### Search among crystals of space group Fm-3m for a crystal with a prescribed elastic constant C44

The aim was to identify, among 12 crystals of space group Fm-3m, a crystal whose elastic constant C44 is 70.21 GPa to within 3.00 GPa, with each candidate calculated in turn by SevenNet-0 in SevenNet. For each candidate, the table below gives the volume per atom obtained in earlier calculations.

| candidate | volume per atom (Å³) |
|---|---|
| CaV2O6 | 11.80 |
| BaSrRu2O6 | 13.04 |
| Ag2SiF6 | 13.64 |
| Li3Sb | 17.52 |
| CaTa2O6 | 13.88 |
| Fe3Sn | 13.74 |
| NaLaTi2O6 | 11.88 |
| ZrTaCl6 | 30.27 |
| Ba2NaRuO6 | 14.61 |
| Li3P | 13.19 |
| CaNb2O6 | 14.14 |
| KSbF6 | 23.72 |

The choice among the candidates is guided by earlier results for crystals of space group Fm-3m, in which a larger volume per atom mostly came with a lower elastic constant C44.

The first candidate is KSbF6, with a calculated elastic constant C44 of 0.55 GPa. Since the result falls short of the target, we moved to a smaller volume per atom and calculated CaV2O6 (11.80 Å³), obtaining 68.85 GPa. As this value agrees with 70.21 GPa within the tolerance, this is the crystal sought, and the search ends here.